A search of crystals that contain gallium for a given minimum direct gap

Which of 13 crystals that contain gallium has a minimum direct gap of 1.354 eV, within 0.090 eV? The minimum direct gap is calculated with B3LYP in PySCF, one candidate at a time. Before these calculations, the structures had been relaxed with PBEsol. For guidance, here is the known mean atomic mass of each candidate:

```
candidate,mean atomic mass (u)
GaAlP2 (P-4m2),39.7
ScAl2GaN4 (P4mm),28.1
Ga2InP3 (P3m1),57.9
GaBP2 (P-4m2),35.6
AlGa2Sb3 (P3m1),88.6
NbGaO4 (P-4m2),37.8
GaAs (wurtzite),72.3
Ga3SbAsP (P3m1),72.8
AlGaIn2Sb4 (P-42m),101.7
Ga2AsP (P-4m2),61.3
GaSb (wurtzite),95.7
GaInN2 (P-4m2),53.1
AlGaIn2As4 (P-42m),78.3
```

For crystals that contain gallium, mean atomic mass and minimum direct gap mostly move in opposite directions in earlier results. A higher mean atomic mass thus points to a smaller minimum direct gap. This rule is limited to crystals that contain gallium.

1. GaInN2 is calculated first and gives 1.695 eV.
2. Since the result is too high, the next choice is Ga2AsP, with a higher mean atomic mass of 61.3 u. The calculation gives 2.210 eV.
3. Ga2AsP does not follow the rule of thumb. Its result lies further from the target. The mean atomic mass is clearly not the only factor, and the search goes on. Since the result is too high, the next choice is AlGa2Sb3, with a higher mean atomic mass of 88.6 u. The calculation gives 1.306 eV.

This crystal is the one we were looking for. The search ends after three runs.